This entry searches 14 crystals that contain titanium for a mean nearest-neighbour distance of 1.65 Å within 0.04 Å, calculating one candidate at a time by revPBE in Quantum ESPRESSO 7.5. The mean atomic mass of each candidate is already known and is listed below.

<table>
<tr><th>candidate</th><th>mean atomic mass (u)</th></tr>
<tr><td>TiSi2O6 (C2)</td><td>22.2</td></tr>
<tr><td>TiCoSb (half-Heusler)</td><td>76.2</td></tr>
<tr><td>TiRu (CsCl type)</td><td>74.5</td></tr>
<tr><td>TiRh (CsCl type)</td><td>75.4</td></tr>
<tr><td>PbTiO3 (P4mm)</td><td>60.6</td></tr>
<tr><td>Ba2HfTiO6 (Fm-3m)</td><td>59.7</td></tr>
<tr><td>TiRh (R-3m)</td><td>75.4</td></tr>
<tr><td>TiSiO4 (I-4)</td><td>23.3</td></tr>
<tr><td>Hf2TiC2N (P3m1)</td><td>73.8</td></tr>
<tr><td>BaTiO3 (R3m)</td><td>46.6</td></tr>
<tr><td>TiCu2Mo (Pmmm)</td><td>67.7</td></tr>
<tr><td>TiTaCu2 (Pmmm)</td><td>89.0</td></tr>
<tr><td>SrTiO3 (cubic perovskite)</td><td>36.7</td></tr>
<tr><td>TiO2 (P3_221)</td><td>26.6</td></tr>
</table>

Earlier results for crystals that contain titanium show that those with a higher mean atomic mass mostly have a larger mean nearest-neighbour distance, and I use this to guide the choice.

For TiCoSb, the first candidate, the result is 2.57 Å. The value exceeds the target. Next comes TiSiO4, with a lower mean atomic mass of 23.3 u, and it gives 1.67 Å. The search is complete after two runs, since this is the crystal sought.